### Which of the films with (11-20) faces has the wanted density of states near the Fermi level

Among 10 films with (11-20) faces, we look for a density of states near the Fermi level of 0.47 states/eV per atom within 0.03 states/eV per atom. Candidates are run one after another, with PBEsol in SIESTA. For each candidate, the mean nearest-neighbour distance is known from earlier calculations:

\begin{tabular}{lrrr}
\hline
candidate & crystal structure & film & mean nearest-neighbour distance (Å) \\
\hline
Ag(11-20) & R-3m & 7.2 Å & 2.8137 \\
Cs2TiPCl(11-20) & P-6m2 & 8.5 Å & 2.9789 \\
Bi(11-20) & R-3m & 4.6 Å & 3.0584 \\
Sb(11-20) & R-3m & 4.3 Å & 2.8891 \\
ScHf2(11-20) & – & 10 Å, Sc at the surface & 3.0150 \\
LuScPCl(11-20) & R3m & 7.6 Å & 2.5805 \\
FeCoNi(11-20) & P3m1 & 3.7 Å & 2.3221 \\
Al2GaNi3(11-20) & – & 8 Å, Ga at the surface & 2.4430 \\
TiCu(11-20) & – & 8 Å, Ti at the surface & 2.4312 \\
CaYAl4Si4(11-20) & – & 8 Å, Y at the surface & 2.5959 \\
\hline
\end{tabular}

Earlier results for films with (11-20) faces show that a larger mean nearest-neighbour distance mostly goes with a lower density of states near the Fermi level. This guides the choice.

We calculate Bi(11-20) first and get 0.30 states/eV per atom. Below target. Sb(11-20) has a smaller mean nearest-neighbour distance, 2.8891 Å, and gives 0.25 states/eV per atom. Against the rule of thumb, Sb(11-20) moves away from the target. The mean nearest-neighbour distance is not all that matters. Since the result is too low, the next candidate has a smaller mean nearest-neighbour distance: CaYAl4Si4(11-20), at 2.5959 Å, giving 0.45 states/eV per atom. That is the crystal we were after. The search ends.